The question was which of 12 crystals that contain sulfur had an extinction coefficient at 589 nm of 0.5, within 0.1. The extinction coefficient at 589 nm was calculated for one candidate at a time with r2SCAN+D3(BJ) in VASP 6.6.1. The band gap of each candidate, known from earlier calculations, was as follows.

\begin{tabular}{lr}
\hline
candidate & band gap (eV) \\
\hline
SiSbTe2S (P1) & 0.87 \\
Hg4Se3S (P-1) & 1.30 \\
Hg4Se3S (Cc) & 1.39 \\
SiSbS3 (R-3) & 1.05 \\
SiS2 (CdI2 type) & 1.74 \\
Zr2PtS6 (P-31m) & 1.47 \\
Hg4Se3S (Cm) & 1.26 \\
TiS2 (P6\_3/mmc) & 0.00 \\
HfS2 (P6\_3/mmc) & 0.42 \\
SnS2 (P6\_3/mmc) & 0.45 \\
TiSn3Se7S (Pm) & 0.00 \\
Hg4Se3S (Pm) & 1.24 \\
\hline
\end{tabular}

For crystals that contain sulfur, earlier results indicated that the extinction coefficient at 589 nm was mostly lower where the band gap was larger. This rule guided the search.

For the first candidate, Hg4Se3S (Cc), the result was 0.3. To raise the value, Hg4Se3S (Pm) was calculated next, its band gap being 1.24 eV and thus smaller. The result was 0.2. The value for Hg4Se3S (Pm) ran against the rule of thumb. The band gap was therefore not the only factor. Since the value fell short of the target, the next candidate was SiSbTe2S, with a smaller band gap of 0.87 eV. Its result was 1.6. The result was too high, so a crystal with a larger band gap was taken next: SiSbS3, whose band gap is 1.05 eV. It gave 0.5. As this crystal met the target of 0.5, it was taken as the result of the search.